The question is which of 16 crystals that contain sulfur has a formation energy of -0.4192 eV/atom, within 0.0500 eV/atom. The formation energy is calculated for one candidate at a time with PBE in VASP.

Values of mean atomic mass, already available for each candidate, are as follows.

| candidate | mean atomic mass (u) |
|---|---|
| ZnNiSeS (Cm) | 58.8 |
| AlInS3 (R-3) | 47.6 |
| Hf2InS3 (P-3m1) | 94.7 |
| ZnHgS2 (P4/mmm) | 82.5 |
| CaIrSO2 (P4/mmm) | 59.3 |
| Zn7HgS8 (P3m1) | 57.2 |
| ZrTiS4 (Pmmn) | 44.6 |
| Cd2Pb2Te2SeS (P1) | 125.7 |
| Hg2Sn2TeSeS2 (Pmm2) | 113.7 |
| Zn2Cd2TeSe2S (Pmm2) | 84.1 |
| Bi8Se3S (P3m1) | 161.7 |
| ZrHfS4 (Pc) | 66.3 |
| AlCuS2 (I-42d) | 38.7 |
| Pb6Te2SeS3 (C2/m) | 139.5 |
| Cd3PbSe2S2 (Pm) | 95.8 |
| HfTi2VS8 (P2) | 48.5 |

Earlier results show a trend for crystals that contain sulfur: those with a higher mean atomic mass mostly have a higher formation energy. Candidates are chosen with this in mind. For Zn7HgS8, the first candidate, the result is -0.7055 eV/atom. Because the result lies below the target, the choice falls on a crystal with a higher mean atomic mass, namely Zn2Cd2TeSe2S (84.1 u). The calculated value is -0.5915 eV/atom. The straight line defined by the two most recent results reaches the target at a mean atomic mass near 124.8 u. Accordingly, Cd2Pb2Te2SeS is calculated next, its mean atomic mass of 125.7 u being the closest among those left. The result is -0.4129 eV/atom. The crystal thus meets the target of -0.4192 eV/atom, and the search concludes.